To find the biaxial strain in the (010) plane that gives PtRuSiGe (P2_1) a density of 11.92 g/cm³ (within 0.01 g/cm³), I ran a series of MACE-MPA-0+D3(BJ) calculations in MACE. Runs can be set up at -2.25, -1.5, -0.75 and 0 %, but not at any setting other than these.

A first run at 0 % comes out at 11.90 g/cm³.

The value so far is too low. Since stretching a crystal usually lowers its density, the next setting to try is -0.75 %, which gives 11.96 g/cm³. The search ends without a match. Settings -0.75 % and 0 % are neighbours, and their results bracket 11.92 g/cm³, yet both fall outside the tolerance. Of the two, 0 % comes closest at 11.90 g/cm³. Interpolating linearly between them puts the target at roughly -0.25 %.